Target: a maximum zone-centre phonon frequency without LO shift of 434 cm⁻¹, within 7 cm⁻¹. The candidates are 10 crystals of space group I-4m2 that contain phosphorus. Their maximum zone-centre phonon frequency without LO shift is calculated one by one with r2SCAN in the unnamed code. For each candidate, the volume per atom is known from previous calculations. The table collects these values.

```
candidate  volume per atom (Å³)
In5Bi2P3                 30.369
Al2In3P5                 23.534
Al3Ga2P5                 20.448
In5As2P3                 26.820
Ga3As2P                  21.880
In3SbP2                  28.689
Al3As2P                  22.073
GaIn2Sb2P                29.774
AlGa4P5                  20.320
Ga3In2P5                 22.354
```

The candidates are crystals of space group I-4m2 that contain phosphorus. For such crystals of space group I-4m2 that contain phosphorus, earlier results link a larger volume per atom with a lower maximum zone-centre phonon frequency without LO shift in most cases. The choice relies on this link. A first calculation for GaIn2Sb2P gives 288 cm⁻¹. Too low. The next pick is Al3As2P, whose volume per atom is smaller, at 22.073 Å³. The result is 434 cm⁻¹. This crystal is the one sought. The search ends.